**Finding the thickness of a film with (100) faces that gives TaWSi2Ge2 (C2/m) the wanted surface energy**

The question here is what thickness of a film with (100) faces brings the surface energy of TaWSi2Ge2 (C2/m) to 1.714 J/m², to within 0.004 J/m². Calculations with PBE in GPAW answer it. For this check, the available settings are 4.1, 8.2, 12.3 and 16.4 Å, so the answer has to come from one of those.

At 12.3 Å the result is 1.706 J/m². Below target. To see which way to go, the next run is at 4.1 Å, with 1.579 J/m². The result got worse, so the next run is on the other side, at 16.4 Å, with 1.716 J/m². That is within the tolerance, so the search stops here.